### Tuning the mean nearest-neighbour distance of KYS2 (R-3m) through the strain along [1-100] under uniaxial stress

Which strain along [1-100] under uniaxial stress puts the mean nearest-neighbour distance of KYS2 (R-3m) at 2.8593 Å, allowing 0.0009 Å either way? Runs with PBE in CP2K provide the answer. Runs were possible at a fixed set of values, namely -1.5, 0, +1.5 and +3 %.

The search begins at +1.5 %, which gives 2.8773 Å. A known effect guides the next step: stretching a crystal usually moves its atoms apart. The value so far is too high. So the search moves to 0 %. That run gives 2.8760 Å. The value moved toward the target but did not reach it. The next run, at -1.5 %, goes further. It gives 2.8598 Å. This result is close enough to the target of 2.8593 Å. The search is over after three runs.

All of the calculations described so far appear below. They are listed in the order they were run.

| strain (%) | mean nearest-neighbour distance (Å) |
|---|---|
| 1.5 | 2.8773 |
| 0 | 2.8760 |
| -1.5 | 2.8598 |